Among 10 crystals of space group I4/m, a crystal with a bulk modulus of 296.04 GPa, within 9.00 GPa, is sought. Candidates are calculated one after the other with SevenNet-l3i5 in SevenNet.

The following table lists the formation energy of the candidates, taken from earlier calculations.

| candidate | formation energy (eV/atom) |
|---|---|
| VW4N5 | -0.2135 |
| Hf5Se4 | -1.0143 |
| Ti5Se4 | -1.0923 |
| CoNi4 | 0.0024 |
| Ta4C5 | -0.2431 |
| HfNbPb2O6 | -2.2224 |
| Zr5Se4 | -1.1809 |
| Mg5TeS4 | -1.2400 |
| Ba2HfPbO6 | -2.5450 |
| Ru4W | 0.0202 |

In choosing candidates, use is made of earlier results for crystals of space group I4/m, in which a higher bulk modulus was mostly found where the formation energy was higher.

A first calculation was made for Ti5Se4, giving 81.51 GPa. The value is too low. The search moves to a higher formation energy. For Ru4W, with 0.0202 eV/atom, the result is 293.25 GPa. The result matches the target, 296.04 GPa, and this crystal is accepted. The search is completed after two runs.